This report tracks a search for the biaxial strain in the (001) plane that brings the minimum direct gap of Na2Sb2TeSe3 (Pm) to 1.567 eV within 0.008 eV, using HSE06@PBE in GPAW 26.7.0. All calculations use structures relaxed with PBEsol. Calculations can be run at -3, -2, -1 and 0 % and at no other settings.

We start at 0 % and obtain 1.504 eV. Result of the first run: too low, at the end of the range of settings. The search therefore continues on the one remaining side, with -1 %, which gives 1.547 eV.

The change went the right way but not far enough. Moving on to -2 % gives 1.589 eV. No setting meets the target. -2 % and -1 % are neighbours and bracket 1.567 eV, yet both miss the tolerance. Closest: -1 %, at 1.547 eV. Linear interpolation places the target near -1.5 %.